Task: among 12 films that contain zinc, find one with an ionisation energy of 5.61 eV ± 0.07 eV. Candidates are calculated one by one with HSE06 in VASP. For reference, the band gap of each candidate, known from previous calculations, is tabulated here.

```
candidate          crystal structure    film  band gap (eV)
Zn2GaNO2(100)                 Cmc2_1   9.6 Å           2.90
Zn3HgS4(11-20)                  P3m1   9.6 Å           2.68
ZnHgS2(11-20)                    R3m   7.9 Å           2.37
Zn3Hg2Se5(100)                  Imm2   4.1 Å           2.67
ZnAlSbTe(11-20)                  R3m   4.3 Å           2.52
ZnBeTe2(110)                   I-42d  10.3 Å           2.57
ZnInAsSe(11-20)                  R3m  16.7 Å           1.56
Zn4CdTeSe4(11-20)                R3m   6.1 Å           2.63
TiZnO3(10-11)                    R-3  16.7 Å           4.63
ZnCd4Te4Se(100)                I-4m2   9.0 Å           2.13
Ba2ZnAsN(010)                 P2_1/m   8.3 Å           1.34
Y2ZnNiO6(11-20)                  R-3  10.9 Å           2.03
```

In earlier results for films that contain zinc, the ionisation energy is mostly higher where the band gap is larger. This was taken as a guide for the search among films that contain zinc.

The search begins with TiZnO3(10-11), which gives 7.75 eV. The value exceeds the target. A smaller band gap is chosen, that of Zn2GaNO2(100) (2.90 eV), giving 6.29 eV. The target corresponds, by a straight line through the two latest results, to a band gap of about 2.09 eV. ZnCd4Te4Se(100) is closest at 2.13 eV. It gives 5.80 eV. Linear estimate: band gap about 1.83 eV. The closest remaining candidate is Y2ZnNiO6(11-20), at 2.03 eV. Result: 7.32 eV. Departure from the rule of thumb at Y2ZnNiO6(11-20): the result moved away from the target. More than the band gap is involved. The search is continued. To bring the value down, Ba2ZnAsN(010) is calculated (band gap 1.34 eV, smaller): 3.20 eV. A straight line through the last two results puts the target at a band gap of about 1.74 eV. Of those left, ZnInAsSe(11-20) comes nearest (1.56 eV) and gives 5.57 eV. This result meets the target of 5.61 eV, so the crystal sought has been found, after six runs.